The biaxial strain in the (001) plane at which the volume per atom of Ni5Pt2IrSi8 (Pm) reaches 13.21 Å³, within 0.04 Å³, was sought by calculations at the PBEsol level with the unnamed code. Only the settings -2.4, -1.2, 0, +1.2 and +2.4 % can be used for the runs.

At 0 %, a value of 12.90 Å³ was obtained in the first run. So far the result is too low. It is known that stretching a crystal usually gives it more volume. Accordingly, +1.2 % is chosen as the next setting, and 13.10 Å³ is obtained.

Drawing a straight line through the last two points yields about +1.9 % for the target. The next run was therefore performed at +2.4 %, giving 13.31 Å³. The search is ended without a suitable setting. For the neighbouring settings +1.2 % and +2.4 %, results on either side of 13.21 Å³ were obtained, and neither lies within the tolerance. The nearest result, 13.31 Å³, was given by +2.4 %. Linear interpolation between the two places the target at about +1.8 %.

The following table lists every run in the sequence in which it was carried out.

| strain (%) | volume per atom (Å³) |
|---|---|
| 0 | 12.90 |
| 1.2 | 13.10 |
| 2.4 | 13.31 |